Finding a crystal with a set minimum direct gap among crystals of four elements

Which of 10 crystals of four elements had a minimum direct gap of 4.9 eV, within 0.1 eV? We calculated one candidate after another with PBE0 in VASP. The structures had been relaxed beforehand with PBEsol.

For guidance, the mean atomic mass was already available for every candidate, as listed.

\begin{tabular}{lr}
\hline
candidate & mean atomic mass (u) \\
\hline
Zn2CdTeSe2 (P3m1) & 88.1 \\
Zr2TiSiO8 (Cmm2) & 32.2 \\
ScAlGaN3 (Cm) & 30.6 \\
CaHfSO2 (P4/mmm) & 56.5 \\
KYHf2O6 (P4/mmm) & 58.1 \\
AlInCu2O4 (P-3m1) & 41.6 \\
CuSbSeO (R3m) & 70.1 \\
NaTiCuN2 (P-4m2) & 32.5 \\
MgZnCd2O4 (Pm) & 47.3 \\
ZnCdTeSe (P3m1) & 96.1 \\
\hline
\end{tabular}

The choice was guided by earlier results for crystals of four elements: a higher mean atomic mass mostly went with a smaller minimum direct gap. We started with NaTiCuN2, which gave 3.3 eV. This was too low, so the next candidate had a lower mean atomic mass: ScAlGaN3, at 30.6 u. It gave 4.9 eV. With this result the crystal was identified, and the search was complete.